Which of 10 films that contain tin has a minimum direct gap of 1.29 eV, to within 0.07 eV? The minimum direct gap is calculated for one candidate at a time, with PBE in Quantum ESPRESSO 7.5.

The table below lists the mean nearest-neighbour distance of every candidate, taken from earlier calculations.

| candidate | crystal structure | film | mean nearest-neighbour distance (Å) |
|---|---|---|---|
| TiSnO4(010) | – | 10 Å, O at the surface | 1.9825 |
| SnTe(001) | rock salt | 12.8 Å | 2.9858 |
| HfSnO4(001) | P2_1/c | 10.8 Å | 2.0239 |
| CaSnO3(001) | Pnma | 5.6 Å | 2.0793 |
| MgSnO3(0001) | R-3 | 4.8 Å | 1.9535 |
| MgCdSn2O6(0001) | – | 10 Å, Cd at the surface | 2.0523 |
| ZnSnO3(11-20) | R3c | 5.4 Å | 1.9803 |
| Cs2SnI6(111) | Fm-3m | 13.9 Å | 3.1779 |
| SnPb2S3(110) | I4/mmm | 11.9 Å | 2.6942 |
| SnS2(001) | Fd-3m | 10.6 Å | 2.5503 |

Previous work on films that contain tin shows that a larger mean nearest-neighbour distance mostly comes with a smaller minimum direct gap, which gives us a sensible order in which to try the candidates. First, SnTe(001) is calculated, giving a minimum direct gap of 0.48 eV. The value lies below the target, and the next choice is therefore SnS2(001), with a smaller mean nearest-neighbour distance of 2.5503 Å. Its result is 0.86 eV. The last two results, joined by a straight line, point to a mean nearest-neighbour distance near 2.0575 Å. We therefore try MgCdSn2O6(0001) (2.0523 Å), the nearest remaining candidate, and obtain 2.10 eV. Too high. A larger mean nearest-neighbour distance should help, so CaSnO3(001) is next, with a mean nearest-neighbour distance of 2.0793 Å. It gives 1.89 eV. Over four runs, no crystal matched. Taking the results and the search rule together, the mean nearest-neighbour distance of the crystal sought ought to lie between 2.0793 Å and 2.5503 Å. No candidate left untried has a value in that range, so the search ends here. The best result was 0.86 eV, for SnS2(001).